The search looks among 8 crystals that contain tin for one with a maximum zone-centre phonon frequency without LO shift of 458.76 cm⁻¹, to within 10.00 cm⁻¹. Candidates are calculated one after the other with PET-OMAD-S in UPET. The table below lists the mean nearest-neighbour distance of every candidate, taken from earlier calculations.

```
candidate          mean nearest-neighbour distance (Å)
SrMg2InSn (I4mm)                                 2.994
ScNi2Sn (Heusler)                                2.673
MgAu2SnS4 (I-4)                                  2.456
Al3Sn (C2/m)                                     2.865
Si2GeSnC2 (P3m1)                                 1.990
Zn4SnTe4Se (Cm)                                  2.615
HfSn3Se8 (Pm-3m)                                 2.802
HgSnSe2 (P-4m2)                                  2.733
```

The choice is guided by a trend seen in earlier results for crystals that contain tin: those with a larger mean nearest-neighbour distance mostly show a lower maximum zone-centre phonon frequency without LO shift.

First, HfSn3Se8 is calculated. Its maximum zone-centre phonon frequency without LO shift is 158.19 cm⁻¹. Since the value is too low, the search turns to a smaller mean nearest-neighbour distance, choosing MgAu2SnS4 (2.456 Å). It gives 334.03 cm⁻¹. That is too low, so a crystal with a smaller mean nearest-neighbour distance comes next: Si2GeSnC2, whose mean nearest-neighbour distance is 1.990 Å. It gives 777.14 cm⁻¹. The search ended without a match. Judging by the results so far and the rule that guided the search, the wanted crystal should have a mean nearest-neighbour distance between 1.990 Å and 2.456 Å, but none of the untried candidates falls in that range. The closest result was that of MgAu2SnS4, at 334.03 cm⁻¹.